Target: a density of states near the Fermi level of 0.79 states/eV per atom, within 0.01 states/eV per atom. Candidates: 11 crystals of space group P-3m1. Method: LDA in ABINIT, one calculation per candidate. For the record, PBEsol was used to relax the crystal structures before these values were calculated.

The table below gives the known mean atomic mass of each candidate.

| candidate | mean atomic mass (u) |
|---|---|
| NbVN2 | 43 |
| HfNbC2 | 74 |
| HfTaC2 | 96 |
| HfWC2 | 97 |
| TiVN2 | 32 |
| TaVN2 | 65 |
| TaNbC2 | 74 |
| TaMoC2 | 75 |
| Al3Pt2 | 94 |
| VWN2 | 66 |
| VMoN2 | 44 |

Previous results for crystals of space group P-3m1 point to a simple pattern. Where the mean atomic mass is higher, the density of states near the Fermi level is mostly lower, and the search follows that. The search opens with NbVN2, and the result is 0.44 states/eV per atom. That is too low, so a crystal with a lower mean atomic mass is next: TiVN2, whose mean atomic mass is 32 u. It gives 0.79 states/eV per atom. This crystal meets the target, so the search is done.